For ZrTiW2Si4 (Pmm2), the pressure was sought at which the lattice parameter b equalled 7.8798 Å to within 0.0010 Å. The runs used PBE in VASP 6.6.1. Calculations could be carried out only at 0, 4, 8 and 16 GPa.

A first calculation was made at 16 GPa. The result was 7.8314 Å. At this point the result was too low. It is known that pressure usually shortens the lattice parameters. The search therefore moved to 8 GPa, which gave 7.8659 Å. From the last two runs, a linear estimate placed the target near 4.8 GPa. The nearest available setting, 4 GPa, gave 7.8772 Å. The last step had gone the right way but not far enough, so the next run was made at 0 GPa, further on. It gave 7.8799 Å. The result lay close enough to the target of 7.8798 Å, so the search stopped here.